# Tuning the minimum direct gap of SnO (single layer) through the biaxial strain in its plane

The aim is to find the biaxial strain in its plane at which the minimum direct gap of SnO (single layer) reaches 4.643 eV within 0.020 eV. Each run uses GLLB-SC in GPAW. The crystal structures had been relaxed beforehand with a different method, PBEsol. Only the settings -1.6, -0.8, 0, +0.8 and +1.6 % are available for calculation.

Starting at 0 %, the result is 4.482 eV. This is below the target. Since one run gives no direction, a second is made at −0.8 %. The result is 4.384 eV. From a straight line through the last two results, the target lies at about +1.31 %. The next run is at +1.6 % and gives 4.645 eV. This is within the tolerance. The search is complete.